The task is to find the pressure at which Al2GaIn4P7 (R3m) has a minimum direct gap of 0.79 eV, allowing a deviation of 0.01 eV. To do so, we perform calculations with PBE in SIESTA 5.4.2. In the present case, a calculation can be run at 0, 0.5, 1 and 2 GPa only.

The first run, at 2 GPa, gives 0.87 eV.

Since the first run sat at the edge of the available settings and its value was too high, the remaining settings all lie on one side. Of these, 0.5 GPa is tried next and gives 0.79 eV. Since this value is close enough to the target of 0.79 eV, the search is complete. It took two runs.